# Pressure and the lattice parameter a of CaHfAl2O6 (R32)

Calculations with PBEsol in VASP 6.6.1 show at which pressure the lattice parameter a of CaHfAl2O6 (R32) comes to 5.1375 Å, within 0.0040 Å. The available settings are 0, 3, 6, 9 and 12 GPa. No others can be used.

First, a run at 3 GPa. It gives 5.1779 Å. A value that is too high calls for a change of setting. Since pressure usually shortens the lattice parameters, the change went toward 9 GPa. This gave 5.1390 Å. This is close enough to the target of 5.1375 Å. The search stops here.